### Sr3TiMoO7 (I4mm): finding the strain along [100] under uniaxial stress that gives a chosen uniaxial stress

The question is which strain along [100] under uniaxial stress gives Sr3TiMoO7 (I4mm) a uniaxial stress of −2.17 GPa, to within 0.50 GPa. I answered it with PBEsol calculations in VASP. Runs are only available at -1.6, -0.8, +0.8 and +1.6 %.

First run at +1.6 %, result 4.24 GPa. Since more stretching needs more tensile stress and the value so far is too high, +0.8 % is the next setting to try. It gives 2.19 GPa.

A linear estimate from the last two runs points to about −0.90 %, so I ran the nearest setting, −0.8 %: −2.40 GPa. That is within the tolerance, so the search stops here.

The table lists every run from above in the order it was made.

| strain (%) | uniaxial stress (GPa) |
|---|---|
| 1.6 | 4.24 |
| 0.8 | 2.19 |
| −0.8 | −2.40 |